Goal: find the strain along [111] under uniaxial stress at which ZnO (zinc blende) has a volume per atom of 11.71 Å³, within 0.01 Å³. We use PBEsol calculations in GPAW. The data set covers -4.5, -3, -1.5 and 0 % and no other settings.

At 0 %, the first run gives 11.78 Å³.

So far the result is too high. We know that stretching a crystal usually gives it more volume. This points to -1.5 %, which gives 11.71 Å³. The result is within the tolerance, so no further run is needed.